We search 16 crystals that contain zinc for a minimum direct gap of 1.9 eV. The tolerance is 0.2 eV. Candidates are calculated one at a time with BLYP in Quantum ESPRESSO. Structure relaxation was done separately, with PBEsol.

The candidates and their known mean atomic mass:

| candidate | structure | mean atomic mass (u) |
|---|---|---|
| ZnS | P6_3mc | 48.7 |
| ZnCdTe2 | P3m1 | 108.2 |
| Zn4TeSeS2 | P3m1 | 66.5 |
| ZnO | wurtzite | 40.7 |
| ZnTeO4 | F-43m | 42.8 |
| ZnCdTe2 | I-42d | 108.2 |
| ZnCdTe2 | R3m | 108.2 |
| ZnSe | wurtzite | 72.2 |
| ZnWO4 | F-43m | 52.2 |
| LiZnPSe4 | I-4 | 59.9 |
| Ba2ZnTeO6 | Fm-3m | 56.4 |
| ZnSO4 | F-43m | 26.9 |
| ZnSnO3 | R3c | 46.4 |
| MgZn3Te4 | P-43m | 91.4 |
| LiZnPTe4 | I-4 | 87.7 |
| ZnTe | wurtzite | 96.5 |

The trend holds within crystals that contain zinc. Earlier results link a higher mean atomic mass to a smaller minimum direct gap in most cases. So the mean atomic mass guides the choice.

Starting with ZnTe, we obtain 1.2 eV. We are below the target. We pick a crystal with a lower mean atomic mass. That is LiZnPTe4, with 87.7 u, and it gives 1.1 eV. LiZnPTe4 did not behave as the rule of thumb predicts. Its result is further from the target. The mean atomic mass is only part of the picture. We are below the target. We pick a crystal with a lower mean atomic mass. That is ZnSe, with 72.2 u, and it gives 1.3 eV. Below the target, so we move to a lower mean atomic mass. LiZnPSe4 (59.9 u) yields 2.0 eV. The target was 1.9 eV. This crystal meets it, so the search stops here.